Finding a target ionisation energy among films with (11-20) faces

Among 14 films with (11-20) faces, one is sought with an ionisation energy of 6.39 eV, within 0.05 eV. Since each ionisation energy must be calculated with PBEsol in GPAW 26.7.0, the candidates are taken one by one. Before the present calculations, all structures were relaxed with PBE. The band gap of each candidate is known from earlier calculations and is listed in the following table.

| candidate | crystal structure | film | band gap (eV) |
|---|---|---|---|
| InAlN2(11-20) | – | 7 Å, Al at the surface | 1.1 |
| InBPN(11-20) | R3m | 10.2 Å | 0.2 |
| In2CO(11-20) | P3m1 | 3.7 Å | 0.4 |
| Si2GeSn(11-20) | R3m | 8.2 Å, H-capped | 1.1 |
| GaAlSb2(11-20) | P3m1 | 4.4 Å | 1.4 |
| Si3Ge(11-20) | P3m1 | 15.6 Å, H-capped | 0.9 |
| AlB2P3(11-20) | P3m1 | 3.4 Å | 1.5 |
| Si5Sn(11-20) | P3m1 | 6.0 Å, H-capped | 1.4 |
| ZnS(11-20) | wurtzite | 3.8 Å | 3.1 |
| SrCaCu2Sb2(11-20) | P-3m1 | 4.5 Å | 1.1 |
| Al3SbAs2(11-20) | P3m1 | 8.3 Å | 0.9 |
| MgZnTe2(11-20) | P3m1 | 13.4 Å | 1.8 |
| Sn3Te2Se(11-20) | P-3m1 | 4.5 Å | 1.1 |
| CsKBr2(11-20) | R-3m | 9.9 Å | 3.8 |

The choice is guided by earlier results for films with (11-20) faces, which show that those with a larger band gap mostly have a higher ionisation energy.

Starting with GaAlSb2(11-20), the ionisation energy is found to be 5.28 eV. Since the value lies below the target, ZnS(11-20) follows, with its larger band gap of 3.1 eV. It yields 6.37 eV. This crystal is therefore the one that was sought, and the search ends here.